**Finding a crystal with a target minimum direct gap among crystals that contain scandium**

Suppose we need a crystal with a minimum direct gap of 2.37 eV, within 0.10 eV, and we have 14 crystals that contain scandium to choose from. The minimum direct gap is calculated with PBEsol in Quantum ESPRESSO, one candidate at a time.

We can draw on earlier calculations here, since they give the mean nearest-neighbour distance of every candidate. The table that follows summarizes them.

```
candidate   structure  mean nearest-neighbour distance (Å)
ScInN2         Pna2_1                                2.105
LaYSc2O6           Cm                                2.094
Sc2AlN3        I4/mmm                                2.093
ScGaN2          Fd-3m                                2.161
KScSn2O6         Amm2                                2.093
Sc5GaN6          P2/m                                2.197
YSc2Al2N5         R3m                                2.177
KScZr2O6        I-42m                                2.155
YScIn4N6           Cm                                2.130
ScGaIn2N4        R-3m                                2.225
Sc2AlInN4        Pmmm                                2.152
YScAl2O6        P-3m1                                1.919
ScInO3            R3m                                2.076
Sc3GaCu4O8      P-3m1                                1.884
```

Earlier work on crystals that contain scandium shows a trend that helps here, since a larger mean nearest-neighbour distance tends to come with a smaller minimum direct gap. Following this trend, we can pick the next candidate more sensibly. To get started, we calculate ScInN2 and obtain 2.19 eV. To bring the value up toward the target, we pick a crystal with a smaller mean nearest-neighbour distance, namely Sc2AlN3 with 2.093 Å. It yields 0.30 eV. Contrary to the rule, Sc2AlN3 takes us further from the target. Clearly the mean nearest-neighbour distance alone does not decide the outcome, so we carry on. Since the result is too low, the next candidate should have a smaller mean nearest-neighbour distance. YScAl2O6, at 1.919 Å, gives 4.22 eV. The result is too high. Following our rule, we turn to ScInO3, which has a larger mean nearest-neighbour distance of 2.076 Å, and obtain 2.31 eV. With this result we have found the crystal we were after, and no further calculations are needed. In total, the search for 2.37 eV took four runs.